### Exercise: matching an effective hole mass within a set of crystals of three elements

We are given 12 crystals of three elements and need one with an effective hole mass of 0.416 mₑ, to within 0.050 mₑ. Candidates are calculated one by one using TASK in VASP. All geometries come from an earlier relaxation with r2SCAN. Here are the candidates together with their minimum direct gap, taken from earlier calculations.

```
candidate  structure  minimum direct gap (eV)
Al2Se2S         Imm2                    3.681
ScAl5N6        P-4m2                    3.899
YScN2           Pmmn                    0.936
In2BP3         I-4m2                    0.858
ScIn5N6        P-4m2                    0.947
ZnWN2       P6_3/mmc                    2.022
MgHgO2          R-3m                    3.330
Mg4Bi2O       I4/mmm                    2.079
Ga2BP3         I-4m2                    1.201
BSi2As         I-42d                    0.453
LiInTe2         P3m1                    1.676
Ta2ZnO6     P4_2/mnm                    4.012
```

Here we rely on earlier results for crystals of three elements, in which a larger minimum direct gap mostly goes together with a larger effective hole mass.

We begin with Ga2BP3 and obtain 0.239 mₑ.

As the value falls short of the target, the next candidate should have a larger minimum direct gap. This is LiInTe2, at 1.676 eV, which gives 0.441 mₑ.

With this crystal the search ends after two runs.